## Finding the biaxial strain in the (0001) plane that gives BaSr2Ti3O9 (P-3m1) a chosen minimum direct gap

Using r2SCAN in VASP, we search for the biaxial strain in the (0001) plane at which the minimum direct gap of BaSr2Ti3O9 (P-3m1) comes to 2.415 eV, allowing a deviation of 0.010 eV. The calculations cover only the settings 0, +0.8, +1.6 and +2.4 %.

We begin at 0 % and obtain 2.457 eV. An extreme setting starts the search, and its result exceeds the target. This leaves candidates on one side only. Among them, +1.6 % comes next and gives 2.349 eV. A straight line through the two latest runs meets the target near +0.62 %. The closest setting on offer is +0.8 %. It returns 2.414 eV. This meets the target 2.415 eV within the tolerance and ends the search after three runs.